We calculate the electron affinity of 9 films with (001) faces one after the other with PBE in GPAW 26.7.0, until a value lies within 0.10 eV of 2.27 eV. Values of band gap from earlier calculations are available for all candidates and are shown in the following table.

| candidate | crystal structure | film | band gap (eV) |
|---|---|---|---|
| AgBr(001) | rock salt | 5.8 Å | 1.278 |
| Li2CO3(001) | C2/c | 11.5 Å | 5.127 |
| NaCl(001) | rock salt | 11.2 Å | 4.999 |
| GeSnO4(001) | P2_1/c | 5.0 Å | 0.934 |
| Ta3N5(001) | Cmcm | 5.2 Å | 0.820 |
| HfO2(001) | rutile | 6.4 Å | 4.186 |
| Si3Ge2(001) | C2/m | 10.7 Å, H-capped | 1.251 |
| ZrO2(001) | I4_1/amd | 13.5 Å | 3.111 |
| BaI2(001) | Pnma | 5.4 Å | 4.181 |

Within films with (001) faces, earlier results link a larger band gap to a smaller electron affinity in most cases. Candidates are chosen with this in mind.

1. The first candidate is GeSnO4(001), with an electron affinity of 6.44 eV.
2. To bring the value down, Li2CO3(001) is chosen for its larger band gap of 5.127 eV. It yields 0.73 eV.
3. From a straight line through the last two points, the target lies at a band gap of about 3.996 eV, so BaI2(001), the nearest remaining candidate at 4.181 eV, is next and gives 2.54 eV.
4. The last two results, on a straight line, place the target near a band gap of 4.322 eV. We take HfO2(001), the closest of the rest at 4.186 eV, and obtain 2.27 eV.

With this result the crystal in question is found, after four runs.